Searching films with (110) faces for a target minimum direct gap

This search covers 8 films with (110) faces. The goal is a minimum direct gap of 1.741 eV within 0.200 eV, and we calculate candidates one at a time using PBEsol in Quantum ESPRESSO.

We already have the mean nearest-neighbour distance for all candidates from earlier calculations. Here they are:

```
candidate      crystal structure                     film  mean nearest-neighbour distance (Å)
NaAgO(110)          half-Heusler                    5.9 Å                                2.141
CsKSiF6(110)               F-43m                    6.1 Å                                1.948
Ga5As2P3(110)                  –  10 Å, As at the surface                                2.348
Ba2AgSb(110)             Heusler                   11.6 Å                                3.436
ZrNF(110)           half-Heusler                    9.1 Å                                2.145
HgS(110)             zinc blende                    6.2 Å                                2.487
Ba2YTaO6(110)              Fm-3m                   11.9 Å                                2.149
BaZnF4(110)               Cmc2_1                    4.0 Å                                2.040
```

For films with (110) faces, earlier calculations suggest that the mean nearest-neighbour distance and the minimum direct gap tend to move in opposite directions: a larger mean nearest-neighbour distance mostly means a smaller minimum direct gap. That guides which candidate to try.

1. Our first calculation is for Ba2AgSb(110) and gives 0.416 eV.
2. That is too low, so a crystal with a smaller mean nearest-neighbour distance is next: HgS(110), whose mean nearest-neighbour distance is 2.487 Å. It gives 0.813 eV.
3. Too low a value calls for a smaller mean nearest-neighbour distance. The candidate Ba2YTaO6(110), with 2.149 Å, is calculated next and gives 2.526 eV.
4. A straight line through the last two results puts the target at a mean nearest-neighbour distance of about 2.304 Å. Of the candidates left, Ga5As2P3(110) comes nearest (2.348 Å), and it gives 1.449 eV.

We are closing this search with no hit. Judging by the results so far and the rule we searched by, the mean nearest-neighbour distance of the wanted crystal should lie between 2.149 Å and 2.348 Å. None of the untried candidates has a mean nearest-neighbour distance in that interval. The closest was Ga5As2P3(110), with 1.449 eV.